**Screening films that contain arsenic for a target electron affinity**

The 11 films that contain arsenic are searched for an electron affinity of 4.617 eV, within 0.040 eV, by calculating one candidate at a time with PBE+D4 in CP2K. Before these calculations, each structure was relaxed with PBEsol. For each candidate, the band gap from earlier calculations is as follows.

\begin{tabular}{lrrr}
\hline
candidate & crystal structure & film & band gap (eV) \\
\hline
Al2In3As4N(010) & R3m & 6.0 Å & 0.4 \\
GaB2As3(110) & Cmc2\_1 & 16.1 Å & 0.8 \\
GaIn4As5(11-20) & R3m & 8.5 Å & 1.0 \\
Ga3In3As5N(100) & – & 12 Å, N at the surface & 0.6 \\
In3AsP2(100) & I-4m2 & 6.3 Å & 0.5 \\
In2AsN(11-20) & P3m1 & 3.9 Å & 1.4 \\
InAs(110) & zinc blende & 10.8 Å & 0.7 \\
Ga2AsP(11-20) & P3m1 & 3.9 Å & 1.9 \\
BaGa2As2(010) & P2\_1/c & 19.7 Å & 0.9 \\
Ga3In3SbAs5(100) & – & 12 Å, Sb at the surface & 1.0 \\
GaAs(11-20) & wurtzite & 6.0 Å & 0.9 \\
\hline
\end{tabular}

Earlier results for films that contain arsenic show that a larger band gap mostly goes with a smaller electron affinity. This guides the choice among the candidates.

1. GaB2As3(110) comes first and gives 3.768 eV.
2. This is too low, so a crystal with a smaller band gap comes next: In3AsP2(100), with 0.5 eV. It gives 4.638 eV.

The value falls inside the tolerance, so the search stops with this crystal.